## Choice of biaxial strain in the (0001) plane for a required mean nearest-neighbour distance in WN (P6_3mc)

The mean nearest-neighbour distance of WN (P6_3mc) depends on the biaxial strain in the (0001) plane. Target: 2.1693 Å, tolerance 0.0010 Å. Each run is an r2SCAN calculation in VASP. We can run at -0.8, 0, +0.8 and +1.6 % and at no other setting.

We begin at 0 % and get 2.1670 Å.

The last result was too low. The next step follows because stretching a crystal usually moves its atoms apart. It is +0.8 %, which gives 2.1720 Å.

No setting meets the tolerance. The target 2.1693 Å lies between the results for 0 % and +0.8 %, two neighbouring settings. Neither is close enough. The nearest is 0 %, with 2.1670 Å. A straight line between the two results reaches the target at about +0.37 %.